Among 14 films that contain tin, one with an electron affinity of 3.137 eV is sought. The tolerance is 0.080 eV. Candidates are calculated one after the other with PBEsol in VASP 6.6.1. The table below shows the band gap for each candidate. These values come from earlier calculations.

| candidate | crystal structure | film | band gap (eV) |
|---|---|---|---|
| CdSnO3(11-20) | R-3 | 5.5 Å | 1.37 |
| SnPbSe2(11-20) | R-3m | 8.5 Å | 0.78 |
| Si2Sn(100) | I4_1/amd | 6.1 Å, H-capped | 0.81 |
| SnPb4Se3S2(11-20) | R-3m | 4.2 Å | 1.37 |
| Si3GeSn2(100) | Imm2 | 4.1 Å, H-capped | 1.36 |
| Cs2SnF6(11-20) | P-3m1 | 6.3 Å | 5.48 |
| Sc2SnO5(001) | Cmcm | 15.7 Å | 3.36 |
| SiGe4Sn(100) | Imm2 | 4.1 Å, H-capped | 1.44 |
| SnS(110) | rock salt | 12.2 Å | 0.54 |
| PbSnS2(100) | C2/m | 8.2 Å | 0.97 |
| Si3Ge2Sn(100) | Imm2 | 4.0 Å, H-capped | 1.45 |
| Ca2SnO4(100) | Pbam | 8.6 Å | 1.75 |
| SiSn(100) | Ama2 | 4.2 Å, H-capped | 1.85 |
| Ge3Sn2Te3Se2(010) | Cm | 6.3 Å | 0.20 |

The candidates are films that contain tin. For such films that contain tin, earlier results link a larger band gap with a smaller electron affinity in most cases. The choice relies on this link. Si2Sn(100) is calculated first. Its electron affinity is 3.672 eV. The result is above the target. So a crystal with a larger band gap comes next: Ca2SnO4(100), at 1.75 eV. It yields 3.893 eV. The value for Ca2SnO4(100) lies further off than before. Other things besides the band gap matter. The search proceeds. To bring the result down, we choose a crystal with a larger band gap, Sc2SnO5(001) at 3.36 eV, which gives 1.980 eV. The last two results suggest, on a straight line, a band gap of about 2.39 eV. The nearest candidate still open is SiSn(100) (1.85 eV). Its result is 3.165 eV. It matches the target of 3.137 eV. The search stops after four runs.